### Finding the biaxial strain in the (10-10) plane at which Ge2Pb3Te5 (R-3m) reaches a target strain normal to the plane

At what biaxial strain in the (10-10) plane is the strain normal to the plane of Ge2Pb3Te5 (R-3m) 1.98 %, to within 0.20 %? We find out with PET-OMat-S calculations in UPET 0.3.1. Runs are possible only at -2, -1, +1 and +2 %.

At +1 %, the first result is −0.95 %. The value so far is too low. Since a crystal that is stretched in a plane usually gets thinner across it, the next run uses −2 %. It gives 2.00 %. The result is close enough to the target of 1.98 %. The search stops here. Between the runs, an interpolation puts exactly 1.98 % at about −1.98 %.